Calculations with r2SCAN in Quantum ESPRESSO 7.5 are made one candidate at a time, to find which of 12 crystals of two elements has an effective hole mass of 0.88 mₑ, within 0.09 mₑ. Structural relaxation was done beforehand, with PBEsol.

Previous calculations supply the band gap for all of the candidates, collected here.

```
candidate  structure  band gap (eV)
SrF2        fluorite          7.630
MgS        rock salt          3.554
RbN3          P4/mmm          4.169
SiC7           P-43m          2.850
ZnS           P6_3mc          2.770
CaS        rock salt          2.807
CdF2        fluorite          3.634
BaS        rock salt          2.544
CdS         wurtzite          1.524
SiO2           I-42d          6.367
SrS        rock salt          2.889
NaI        rock salt          4.528
```

Guided by earlier results for crystals of two elements, the search relies on the finding that those with a larger band gap mostly show a larger effective hole mass. The first candidate is ZnS, and its effective hole mass comes out as 0.44 mₑ. To bring the value up, a crystal with a larger band gap is chosen: MgS, at 3.554 eV. It gives 0.52 mₑ. A linear estimate aims at a band gap of about 7.082 eV, and SrF2, at 7.630 eV, is the nearest candidate remaining. It gives 2.24 mₑ. Joining the last two results with a straight line points to a band gap of roughly 4.407 eV. That makes NaI, with 4.528 eV, the next choice. It returns 0.83 mₑ. This crystal fits, and the search ends here.